### Locating the shear strain between [100] and [001] that yields a desired mean nearest-neighbour distance for Si3C (P-4m2)

The aim is a mean nearest-neighbour distance of 2.046 Å (tolerance 0.001 Å) for Si3C (P-4m2), to be reached by varying the shear strain between [100] and [001]. Calculations use PBE in the unnamed plane-wave code. Runs can be carried out only at 0, +2.25, +4.5 and +6.75 %, with no intermediate settings.

We start at +4.5 % and obtain 2.053 Å. The value is too high. To learn which way to move, a second run at +6.75 % is made, giving 2.046 Å. This lies within the tolerance, and the search ends after two runs.